### Zn (hcp): solving for the share of Zn replaced by Mg that yields a given bulk modulus

At what share of Zn replaced by Mg does Zn (hcp) reach a bulk modulus of 57.5 GPa, to within 2.0 GPa? To find out, we run PBEsol calculations in VASP at several settings. The settings available for a run are 0, 25, 50, 87.5 and 100 %, and nothing in between.

To begin, we calculate at 25 %. The result is 69.7 GPa. We are above the target, but one run does not give us a slope. At 0 %, the next run gives 87.8 GPa.

From the last two runs, a linear estimate lands at about 42 %. The closest setting we have is 50 %. There the value is 56.8 GPa. This is within the tolerance of the target, so the search stops here.